We run SIESTA with PBEsol+D3 on ZnSe (wurtzite) and change the biaxial strain in the (0001) plane until the volume per atom lands on 23.2 Å³, within 0.1 Å³. The runs are limited to 0, +1, +2 and +3 %, and nothing in between.

Running first at 0 %, we get 22.4 Å³. Right now we are too low. Here the physics helps: stretching a crystal usually gives it more volume. That points us to +2 %, which gives 23.0 Å³. A straight line through our last two results says about +2.7 %. We pick +3 %, the setting nearest to it, and get 23.3 Å³. We now hit 23.2 Å³ within the tolerance, which finishes the search after three runs.